Goal: the biaxial strain in the (0001) plane that brings the maximum zone-centre phonon frequency without LO shift of WSe2 (P6_3/mmc) to 318 cm⁻¹, within 1 cm⁻¹. Each run is a calculation with GFN1-xTB in tblite. The setup allows runs at -2, -1, 0, +1 and +2 %, with no settings in between or beyond these.

The first run, at 0 %, gives 311 cm⁻¹.

Too low so far. Since a single run gives no direction, a second one follows at +1 %, with 307 cm⁻¹.

A straight line through the last two runs reaches the target at about -1.8 %. The nearest available setting is -2 %, which gives 318 cm⁻¹.

With this result inside the tolerance, the search is complete after three runs.